Target: an effective hole mass of 1.77 mₑ, within 0.05 mₑ, among 10 crystals of three elements. Candidates are computed one by one using vdW-DF-cx in VASP. All crystal structures had been relaxed with PBE before these calculations.

From earlier calculations, the candidates have the following minimum direct gaps:

| candidate | minimum direct gap (eV) |
|---|---|
| Al5As2P3 (Imm2) | 1.4 |
| MgZnO2 (Cm) | 1.9 |
| HfSiC2 (P6_3mc) | 1.1 |
| PbTiO3 (P4mm) | 2.9 |
| Zn4BeS5 (I-4m2) | 2.3 |
| Zn3Te2Se (Cmc2_1) | 0.9 |
| Zn4BeTe5 (I-4m2) | 1.3 |
| MgGeO2 (C2/m) | 2.7 |
| K4NaCl5 (C2/m) | 5.1 |
| Mg2Zn3O5 (R3m) | 1.3 |

Following earlier results for crystals of three elements, in which a larger minimum direct gap mostly came with a larger effective hole mass, the choice is made accordingly. The first candidate is PbTiO3, with an effective hole mass of 0.59 mₑ. Too low. Next is K4NaCl5, with the larger minimum direct gap of 5.1 eV, giving 1.77 mₑ. This lies close enough to the target of 1.77 mₑ, which makes this crystal the answer.